At which biaxial strain in the (0001) plane does the mean nearest-neighbour distance of KZnSb (P-6m2) reach 2.9991 Å, within 0.0050 Å? Calculations with PBEsol in VASP answer this question. Only the following settings are available for the runs: 0, +1.5, +3 and +4.5 %.

Starting at 0 %, the calculation yields 2.9635 Å. Because stretching a crystal usually moves its atoms apart, a value that is too low calls for a move toward +1.5 %. The run there gives 2.9957 Å. With this, the search is complete after two runs.